Setting the volume per atom of BN (P6_3/mmc) through the choice of strain along [11-20] under uniaxial stress

At which strain along [11-20] under uniaxial stress does the volume per atom of BN (P6_3/mmc) come to 8.85 Å³, within 0.02 Å³? This is determined with rev-vdW-DF2 in VASP 6.6.1. The accessible settings are limited to -2, -1, 0, +1 and +2 %.

At 0 %, the first run yields 8.93 Å³. -1 % is chosen next because the value is too high and stretching a crystal usually gives it more volume. It gives 8.86 Å³. This meets the target within tolerance, which ends the search.